Calculations with r2SCAN in VASP 6.6.1 were used to find at which biaxial strain in its plane the minimum optical phonon frequency of MoSeS (single layer) came to 131 cm⁻¹, within 1 cm⁻¹. At no setting other than -3, -1.5, 0, +1.5 and +3 % was a run possible.

A first calculation at +3 % yielded 124 cm⁻¹. The value from the first run was too low, and that run had already used a setting at the limit of the range. This left settings on one side only. The run with 0 % gave 131 cm⁻¹. This lay within the tolerance, and no further settings were tried.